Finding the biaxial strain in the (001) plane that gives LiAlO2 (P4_12_12) a chosen volume per atom

We asked at which biaxial strain in the (001) plane the volume per atom of LiAlO2 (P4_12_12) reaches 10.38 Å³, to within 0.02 Å³, and answered this with PBEsol calculations in VASP. The setting can take only the values -1.6, -0.8, 0, +0.8 and +1.6 %, and no other values were available for the calculations.

A first run at 0 % gives 10.48 Å³.

Our value is too high. We know that stretching a crystal usually gives it more volume, so the next setting to try is -0.8 %, and it yields 10.38 Å³.

That result lies within the tolerance, so the search stops after two runs.